Identifying a crystal with a specified mean nearest-neighbour distance among crystals of space group Cmme

The aim was to find which of 11 crystals of space group Cmme has a mean nearest-neighbour distance of 2.43 Å, within 0.03 Å. Candidates were calculated one after another using LDA in VASP 6.6.1. The table below gives the known mean atomic mass for each candidate.

<table>
<tr><th>candidate</th><th>mean atomic mass (u)</th></tr>
<tr><td>InCuS</td><td>70</td></tr>
<tr><td>AlW</td><td>105</td></tr>
<tr><td>InCuSe</td><td>86</td></tr>
<tr><td>CuAgO</td><td>62</td></tr>
<tr><td>InAgO</td><td>80</td></tr>
<tr><td>AgW</td><td>146</td></tr>
<tr><td>Sc2GeTe4</td><td>96</td></tr>
<tr><td>W2Mo</td><td>155</td></tr>
<tr><td>CuAuO</td><td>92</td></tr>
<tr><td>InAuO</td><td>109</td></tr>
<tr><td>InAgS</td><td>85</td></tr>
</table>

Earlier results for crystals of space group Cmme show that those with a higher mean atomic mass mostly have a larger mean nearest-neighbour distance. This trend guides the choice of candidates.

1. The first calculation, for AgW, gave 2.69 Å.
2. The value was too high. The next candidate, AlW, has a lower mean atomic mass of 105 u, and it gave 2.66 Å.
3. To lower the result, the next candidate needed a lower mean atomic mass. InAgS, with 85 u, gave 2.44 Å.

It is therefore the crystal that was looked for. The search required three runs.